This entry documents a search for the biaxial strain in its plane at which NbCrTe4 (single layer) attains a work function of 4.79 eV (tolerance 0.01 eV), using PBE in SIESTA 5.4.2. The search is restricted to the computed settings, namely 0, +1, +2 and +4 %.

Starting at 0 %, the value obtained is 4.70 eV.

A value that is too low at the outermost setting leaves only one direction open. This was the outcome of the first run, and the search continued with +2 %, which gave 4.79 eV.

The target is reached at +2 %, where the result is 4.79 eV, after two runs.